To locate the share of S replaced by Se that brings the longitudinal speed of sound of Cu2HgSiS4 (I-42m) to 4.37 km/s (tolerance 0.03 km/s), we carried out a series of PET-MAD-S 1.6 calculations with UPET 0.3.1. Calculations are available only at the following settings: 0, 25, 50, 75 and 100 %.

The first run, at 100 %, gives 3.95 km/s. The first run used the extreme setting and returned a value that was too low. This left settings on a single side of it, of which 75 % was tried next. The result was 4.05 km/s. Since the last step was in the correct direction but insufficient, we continued to 25 %, which gives 4.38 km/s. This agrees with the target of 4.37 km/s within the tolerance, and the search ends after three runs.